# Screening crystals that contain fluorine for a given band gap

The task is to find, among 14 crystals that contain fluorine, a crystal whose band gap is 5.76 eV within 0.30 eV. Calculations with PBEsol in the unnamed code treat one candidate after another. Earlier calculations give the formation energy of each candidate:

| candidate | formation energy (eV/atom) |
|---|---|
| Al2GeO4F2 (Pnma) | -2.83 |
| BiTeF (P6_3mc) | -1.10 |
| Y2ScInF12 (I-42m) | -3.64 |
| CaSnF6 (Fm-3m) | -3.08 |
| MgZnH3F (Amm2) | -0.74 |
| Zn2AsF (R3m) | -0.65 |
| Cu2F3 (R-3c) | -1.23 |
| Mo2F5 (C2/c) | -1.74 |
| Sc2Pb3O5F2 (I4/mmm) | -2.42 |
| MgCuH3F (Amm2) | -0.63 |
| CaF2 (Pmc2_1) | -3.77 |
| Cs2SiF6 (Fm-3m) | -3.22 |
| Na2AgPdF6 (Fm-3m) | -1.69 |
| CsSb4F13 (I-4) | -2.41 |

Previous work on crystals that contain fluorine shows that their formation energies and band gaps mostly move in opposite directions, which guides the selection.

For Cu2F3, calculated first, the result is 0.00 eV.

The result is below the target. We turn to Y2ScInF12, whose formation energy is lower at -3.64 eV/atom, and obtain 5.50 eV.

Its value matches the target of 5.76 eV within the tolerance, so this is the crystal the search looked for.